Question: which of 11 crystals of space group R-3m has an elastic constant C33 of 307.28 GPa, within 10.00 GPa? The elastic constant C33 is calculated for one candidate at a time, with PBE in the unnamed code. Earlier calculations give the mean nearest-neighbour distance of each candidate:

```
candidate  mean nearest-neighbour distance (Å)
InAgO2                                  2.1270
Sb                                      2.9495
CdPbSe2                                 2.9599
Zr3Hf2N5                                2.2756
In2CN                                   2.3804
B6Sb                                    1.8176
Ni3Ru                                   2.5172
ZnNiSe2                                 2.5428
Pb2SeS                                  3.0374
Sn2SeS                                  2.9553
Ge2SeS                                  2.7553
```

Among crystals of space group R-3m, a larger mean nearest-neighbour distance mostly goes with a lower elastic constant C33, according to earlier results. The choice follows this.

For Pb2SeS, taken first, the elastic constant C33 is 74.15 GPa. The result is below target. Next comes In2CN, whose mean nearest-neighbour distance is smaller at 2.3804 Å, and it gives 248.10 GPa. Linear estimate: target at a mean nearest-neighbour distance near 2.1569 Å. Of the remaining candidates, InAgO2 at 2.1270 Å comes closest. Result: 277.40 GPa. Drawing a straight line through the two latest points gives a mean nearest-neighbour distance of roughly 1.8686 Å. B6Sb, with 1.8176 Å, is nearest and yields 302.28 GPa. That matches. Search done after four runs.